**Finding the pressure for a set volume per atom in ZrO2 (fluorite)**

The search varies the pressure until the volume per atom of ZrO2 (fluorite) matches 10.11 Å³ within 0.06 Å³, using PBE in the unnamed plane-wave code. Only the settings -2, -1, 0, 0.9, 2.1, 4.5, 9, 15 and 30 GPa are available for this search.

The search begins at 0 GPa, which yields 11.16 Å³. So far the result is too high, and pressure lowers the volume per atom. The next run therefore uses 0.9 GPa and yields 11.12 Å³. A straight line through the two latest results meets the target near 23.62 GPa. The closest available setting is 30 GPa, which gives 10.07 Å³. This meets the target of 10.11 Å³ within the tolerance, so no further run follows.